For MgTe (zinc blende), we look for the share of Mg replaced by Hg at which the lattice parameter a equals 6.516 Å within a tolerance of 0.004 Å. The answer is found by running PBEsol calculations in VASP 6.6.1 at several settings. The settings available for runs are 0, 25, 50, 75 and 100 %, and each run uses exactly one of them.

The search begins at 50 %, where the result is 6.478 Å.

Because the value falls short of the target and the right direction cannot be told from a single run, a second run is placed at 75 %, with the result 6.500 Å.

According to a linear estimate based on the last two runs, the target is reached at about 93 %. The nearest available setting is 100 %, where the result is 6.518 Å.

This meets the target of 6.516 Å within the tolerance, and the search stopped after three runs in total.